This search addresses the strain along [001] under uniaxial stress at which GaP (zinc blende) attains a phonon-limited electron mobility at 300 K of 364.66 cm²/(V s) (tolerance 4.00 cm²/(V s)), using VASP 6.6.1 at the r2SCAN level. Mobilities combine HSE06 bands (VASP) with GGA electron–phonon couplings (Quantum ESPRESSO). No settings other than 0, +1.5, +3 and +4.5 % were available for the calculations.

A value of 374.25 cm²/(V s) results from the initial calculation at +3 %. A value above the target is obtained, so a second point is required to establish the trend. At +4.5 %, 386.89 cm²/(V s) results. A straight line through the last two runs reaches the target at about +1.9 %. The nearest available setting, +1.5 %, gives 364.96 cm²/(V s). With this value, the target of 364.66 cm²/(V s) is reached within the tolerance after three runs, and the search was stopped.